Dependence of the band gap of CsF (rock salt) on biaxial strain in the (001) plane

Calculations with rev-vdW-DF2 in CP2K 2026.2 are used to find the biaxial strain in the (001) plane at which CsF (rock salt) attains a band gap of 5.092 eV, to within 0.020 eV. Runs can be carried out at 0, +1.5, +3 and +4.5 %, and at no other setting.

A first calculation at 0 % yields 5.226 eV. The value from the first run, made at the end of the available range, is too high. The search accordingly moves to the settings that remain on one side, beginning with +3 %, which gives 4.962 eV. Following a straight line through the two latest results leads to about +1.5 %. The nearest setting, +1.5 %, produces 5.094 eV. With the result inside the tolerance, the search is complete after three runs.